**Adjustment of the volume per atom of La2PN (R-3m) through the biaxial strain in the (0001) plane**

The biaxial strain in the (0001) plane at which the volume per atom of La2PN (R-3m) reaches 22.39 Å³, within 0.06 Å³, is determined from calculations with PBE in GPAW 26.7.0. Runs can be carried out at -4.5, -3, -1.5 and 0 % and at no other settings.

The search is started at 0 %, which yields 22.85 Å³. It is known that stretching a crystal usually gives it more volume. With the value so far too high, −3 % was therefore calculated next, giving 22.01 Å³. A straight line through the last two results reaches the target at about −1.6 %. The nearest available setting, −1.5 %, gives 22.43 Å³. The search ends at −1.5 %, which gives 22.43 Å³ and thus meets the target after three runs.